Target: a density of 3.30 g/cm³ for AlN (wurtzite), within 0.01 g/cm³. Setting varied: pressure. Method: PET-OMAD-S in UPET 0.3.1. Only the settings 0, 1.5, 3, 4.5 and 6 GPa can be used here, so any value in between has to be judged from these runs.

The first run, at 0 GPa, gives 3.25 g/cm³.

The current value is too low, and pressure raises the density. This points to 1.5 GPa as the next setting. The run gives 3.28 g/cm³.

A straight line through the last two runs reaches the target at about 2.5 GPa. The nearest available setting is 3 GPa, which gives 3.30 g/cm³.

The target is met at 3 GPa, with 3.30 g/cm³.